Which of the crystals that contain copper has the wanted net spin moment per atom?

To find which of 8 crystals that contain copper has a net spin moment per atom of 0.493 μB within 0.050 μB, we run r2SCAN calculations in the unnamed code, one candidate at a time.

From earlier calculations, we have the following values of mean nearest-neighbour distance for the candidates.

```
candidate	structure	mean nearest-neighbour distance (Å)
FeCu3Se2S2	P-42m	2.3082
AlNi2Cu3O6	C2/m	1.8434
SrCu2Pb3O6	C2	2.1542
VCuS2	P-3m1	2.4675
Mn3CuO4	Fmmm	1.9413
Fe7Cu	Fm-3m	2.5684
FeCu3	Cu3Au type	2.5577
GdCu5	P6/mmm	2.5531
```

Looking at earlier results for crystals that contain copper, a larger mean nearest-neighbour distance usually comes with a larger net spin moment per atom. The search makes use of this.

The search opens with AlNi2Cu3O6, and its net spin moment per atom is 0.167 μB. The last result is too low, which points to a crystal with a larger mean nearest-neighbour distance. For SrCu2Pb3O6, with 2.1542 Å, we get 0.000 μB. This moves away from the target despite the rule of thumb, a reminder that the mean nearest-neighbour distance is only a rough guide. We continue with SrCu2Pb3O6 set aside. With the result below the target, we try FeCu3Se2S2, whose mean nearest-neighbour distance of 2.3082 Å is larger. Its result is 0.377 μB. That is too low, so we turn to a crystal with a larger mean nearest-neighbour distance: VCuS2, whose mean nearest-neighbour distance is 2.4675 Å. It gives 0.500 μB. So this crystal is the one sought, found in four runs.